**Search over pressure for a chosen mean nearest-neighbour distance of W3MoO12 (Pmm2)**

This entry records a search over pressure for W3MoO12 (Pmm2). The target is a mean nearest-neighbour distance of 1.816 Å, within 0.001 Å, and each run is an r2SCAN calculation in VASP. The available runs cover 0, 4, 8 and 12 GPa and nothing in between.

The run at 8 GPa comes out at 1.811 Å. At this point the value was too low, and it is known that pressure usually brings the atoms closer together. Following that, I tried 4 GPa, which gave 1.816 Å. That is within the tolerance, so I ended the search here after two runs.